This section searches 10 crystals of four elements for one with a formation energy of -1.2186 eV/atom, to within 0.1000 eV/atom. Candidates are calculated one at a time with PBE in Quantum ESPRESSO.

For all candidates the mean atomic mass is available in advance, as shown below.

| candidate | mean atomic mass (u) |
|---|---|
| ScTi2AuO6 (I-42m) | 43 |
| K4LiAlF8 (C2/m) | 24 |
| La2AlGaSe6 (R3) | 85 |
| Al2Ga3As4P (R3m) | 59 |
| Sc2AsPO8 (I-4m2) | 27 |
| Ba2CaTi3O9 (P4/mmm) | 40 |
| SnGeSiC (R3m) | 58 |
| Al2In3Bi2As3 (R3m) | 104 |
| Pt2Ir2Si3Ge (Pm) | 116 |
| Al4GaIn2As7 (Imm2) | 67 |

Earlier results for crystals of four elements indicate that a higher mean atomic mass mostly goes together with a higher formation energy. The choice of candidates was based on this.

Starting with Al2In3Bi2As3, the calculated formation energy is -0.1182 eV/atom.

As this is above the target, the next candidate is La2AlGaSe6, whose mean atomic mass of 85 u is lower. Its calculation yields -1.2181 eV/atom.

This value meets the target within the tolerance, so this crystal is the one being looked for.